The task is to find which of 10 films that contain sodium has an ionisation energy of 6.795 eV, within 0.100 eV. The ionisation energy is calculated for one candidate at a time, with PBE in GPAW. For each candidate, the band gap is known from previous calculations. The table collects these values.

| candidate | crystal structure | film | band gap (eV) |
|---|---|---|---|
| NaNbS2(10-10) | P6_3/mmc | 5.9 Å | 0.2 |
| NaInF4(11-20) | R-3m | 7.8 Å | 4.1 |
| NaC(110) | I4_1/acd | 12.0 Å | 3.2 |
| NaBiS2(100) | Fdd2 | 10.2 Å | 1.0 |
| NaMgAs(001) | P4/nmm | 21.6 Å | 1.0 |
| NaGeN(11-20) | P6_3mc | 4.7 Å | 1.2 |
| Na3Ag2Cl5(100) | C2/m | 11.5 Å | 2.4 |
| Na2ZnSnSb2(100) | – | 9 Å, Sn at the surface | 0.3 |
| KNaTe(001) | Pnma | 4.7 Å | 1.9 |
| Na4H3F(110) | P4/mmm | 7.2 Å | 3.5 |

Earlier results cover films that contain sodium. In them, a higher ionisation energy usually accompanies a larger band gap. That trend guides which candidate comes next. The search starts with NaBiS2(100). The result is 4.900 eV. This lies below the target. The search moves to a larger band gap. The candidate is Na3Ag2Cl5(100) (2.4 eV), and it gives 6.781 eV. The match is found. The search ends here, after two runs.